Using GPAW with PBE, the band gap is calculated for one of 12 crystals that contain germanium after another, until one comes within 0.090 eV of 1.832 eV. Each crystal structure had first been relaxed with PBEsol, and these calculations build on that.

Below is the mean atomic mass of each candidate, known beforehand.

| candidate | mean atomic mass (u) |
|---|---|
| LaCu2Ge2 (I4/mmm) | 82.3 |
| MoGeO5 (Pmn2_1) | 35.5 |
| SiGe2SnO8 (Cmm2) | 35.0 |
| BaZrGe2O7 (Imma) | 44.2 |
| Zr2Si3Ge (Amm2) | 56.6 |
| ScTaGe2O6 (P4/mmm) | 46.7 |
| CdGePbSe4 (I-4) | 101.2 |
| Ge3SeS2 (Immm) | 60.2 |
| ZnGeN2 (R-3m) | 41.5 |
| Zr2SiGeO8 (I-4) | 34.3 |
| BeGeAs2 (P3m1) | 57.9 |
| Si3GeSnC (P1) | 47.9 |

As a guide, earlier results show that crystals that contain germanium with a higher mean atomic mass mostly have a smaller band gap.

1. The first candidate is Zr2SiGeO8, and its band gap comes out as 3.977 eV.
2. Since the result is above the target, a crystal with a higher mean atomic mass comes next. Ge3SeS2, at 60.2 u, gives 0.000 eV.
3. From a straight line through the last two points, the target corresponds to a mean atomic mass of roughly 48.3 u. Among the remaining crystals, Si3GeSnC with 47.9 u comes closest. It gives 0.279 eV.
4. That is too low, so the next candidate has a lower mean atomic mass: SiGe2SnO8, with 35.0 u. It gives 1.774 eV.

That matches 1.832 eV within the tolerance, so this crystal is the one sought, found after four runs.